Matching a required band gap within crystals of space group P-4m2

Using HSEsol in VASP, we calculate the band gap of 11 crystals of space group P-4m2 in sequence until one reaches 0.84 eV within 0.20 eV. Prior relaxation of the structures used r2SCAN.

Known values of mean atomic mass for the candidates are as follows.

```
candidate,mean atomic mass (u)
YTaO4,55.6
LaTaO4,64.0
Pt2BrN,121.0
AlInSb2N4,55.2
InBSb2,92.3
In2SbP,95.6
ScTaO4,48.3
InAlN2,42.5
Ge3Pb,106.3
HfSnC2,80.3
In2AsP,83.9
```

Among crystals of space group P-4m2, previous calculations indicate that those with a higher mean atomic mass tend to have a smaller band gap. The search uses this trend.

We start with HfSnC2, which gives 1.34 eV.

This is too high, so a crystal with a higher mean atomic mass follows: In2AsP, with 83.9 u. It gives 0.75 eV.

The target is reached by In2AsP at 0.75 eV, after two runs.